## Finding the biaxial strain in the (0001) plane that gives MnO (R-3m) the volume per atom I want

The aim is to locate the biaxial strain in the (0001) plane for which the volume per atom of MnO (R-3m) comes to 11.203 Å³ within 0.020 Å³, using PBE in VASP. Runs are only possible at 0, +1.5, +3 and +4.5 %, so the answer has to come from one of those settings.

The search begins at 0 %, which gives 10.904 Å³. At this point the result is too low. We know that stretching a crystal usually gives it more volume, so the search moves to +3 %, and that run gives 11.212 Å³.

That falls within the tolerance, so no further runs are needed. For exactly 11.203 Å³, the interpolation between runs points to roughly +2.91 %.